Question: which of these 9 crystals of space group I-4 reaches a minimum direct gap of 6.499 eV, within 0.200 eV? We answer it with r2SCAN+rVV10 in VASP 6.6.1, one candidate per run. Earlier calculations provide one more number per candidate, the volume per atom. See the table.

| candidate | volume per atom (Å³) |
|---|---|
| BAsO4 | 11.2 |
| Ga2HgSe4 | 25.6 |
| BPO4 | 10.3 |
| AlPSe4 | 25.9 |
| Ga2HgTe4 | 32.0 |
| AlGaAu2S4 | 20.7 |
| AlPS4 | 22.0 |
| Na2AlGaS4 | 22.1 |
| ZnCuAgSiSe4 | 22.3 |

Among crystals of space group I-4, the minimum direct gap is mostly smaller where the volume per atom is larger. This is known from earlier results. We choose candidates with it in mind.

The search begins with AlGaAu2S4, which gives 0.830 eV.

The result is too low. Next comes a crystal with a smaller volume per atom. We take BPO4 (10.3 Å³) and get 8.522 eV.

A linear estimate from the last two results gives a volume per atom of about 13.0 Å³. Among the crystals left, BAsO4 is nearest, at 11.2 Å³. It gives 5.774 eV.

The search ends here without a match. From the results so far and the search rule, the wanted crystal should have a volume per atom between 10.3 Å³ and 11.2 Å³. No untried candidate lies in that range. The closest result was for BAsO4, with 5.774 eV.